This section describes a search for the volume per atom that brings the pressure of MnS (zinc blende) to -2.7 GPa, with a tolerance of 0.6 GPa. All runs use PBEsol in the unnamed plane-wave code. Calculations can be performed only at 15.133, 15.297, 18.696 and 20.396 Å³.

The search is started at 18.696 Å³, where -20.9 GPa is found. So far the result is too low. It is known that a smaller volume means a higher pressure. The search is therefore moved to 15.297 Å³, and -4.6 GPa is obtained. A straight line through the last two runs reaches the target at about 14.90 Å³. The nearest available setting, 15.133 Å³, is used next and gives -3.1 GPa. The search therefore ends, the target of -2.7 GPa having been reached within the tolerance after three runs.